The goal was to identify which of 14 crystals that contain niobium has a density of states near the Fermi level of 0.583 states/eV per atom to within 0.020 states/eV per atom. For this purpose, the density of states near the Fermi level was calculated with rev-vdW-DF2 in CP2K, one candidate after another.

The candidates and their volume per atom, taken from earlier calculations, are summarised in the following table.

| candidate | structure | volume per atom (Å³) |
|---|---|---|
| Ta2NbCN2 | Amm2 | 11.569 |
| NbAlAs2Cl2 | P2/m | 21.151 |
| Ti2NbMoN4 | P2/m | 9.998 |
| Ti2Ta2Nb2C3 | C2/m | 13.683 |
| NbBiBr | P3m1 | 25.732 |
| Ti4NbN5 | R-3m | 9.778 |
| NbW2CN2 | Cm | 10.455 |
| Nb2AlCu | Pmmm | 15.959 |
| NbSnSe3S | P3m1 | 23.345 |
| NbWSe2S2 | P3m1 | 20.166 |
| ZrNbC2 | P4/mmm | 12.127 |
| NbAl6W | P4/mmm | 15.533 |
| NbPC2 | P6_3mc | 11.778 |
| NbW2Si5Ge | Cm | 14.398 |

For crystals that contain niobium, a larger volume per atom has mostly been found alongside a higher density of states near the Fermi level in earlier results, which informed the order in which candidates were examined. The first candidate, Ta2NbCN2, gives a density of states near the Fermi level of 0.234 states/eV per atom. The value falls short of the target, and we therefore selected NbSnSe3S, whose volume per atom of 23.345 Å³ is larger. Its calculation gives 0.580 states/eV per atom. The crystal thus meets the target of 0.583 states/eV per atom within the tolerance and is the one the search was aimed at.